The question is at which pressure the minimum direct gap of Sc2GaInO6 (P-6m2) reaches 2.57 eV, within 0.01 eV. Calculations with PBEsol in VASP 6.6.1 answer it. Calculations are available only at 0, 1.5, 3 and 6 GPa, so the answer must be chosen from these settings.

At 3 GPa, the starting point, the result is 2.68 eV. The value is too high so far, and the direction of change is not yet known, so 0 GPa is tried next. The result is 2.57 eV. With this result inside the tolerance, the search stops.